The aim is to find which of 9 crystals of space group Cm has a volume per atom of 19.0 Å³, within 0.7 Å³. The volume per atom is calculated for one candidate at a time with MACE-MPA-0 in MACE. Each candidate's mean atomic mass is known in advance and is given in the following table.

```
candidate,mean atomic mass (u)
ScInSe3,79.34
Al3GaB2As6,51.82
Zn2SnTe2Se,97.27
CrMoCN,43.49
MnFe4Ni11,57.75
TaVCr3N5,45.79
Ge2B12C,19.13
BeCd3O4,51.28
Al3GaIn2N6,38.70
```

The next candidate was chosen using a trend from earlier results for crystals of space group Cm: a higher mean atomic mass mostly goes with a larger volume per atom.

Zn2SnTe2Se is calculated first, with a result of 31.4 Å³.

This is too high, so a crystal with a lower mean atomic mass is next: MnFe4Ni11, whose mean atomic mass is 57.75 u. It gives 11.3 Å³.

A linear estimate from the last two results points to a mean atomic mass of about 72.89 u. The closest remaining candidate is ScInSe3, with 79.34 u, which gives 25.8 Å³.

The closest result in this search was 25.8 Å³ for ScInSe3. Based on the rule used and on all results so far, the wanted crystal needs a mean atomic mass between 57.75 u and 79.34 u, and none of the remaining candidates has one. The search therefore ends without finding it.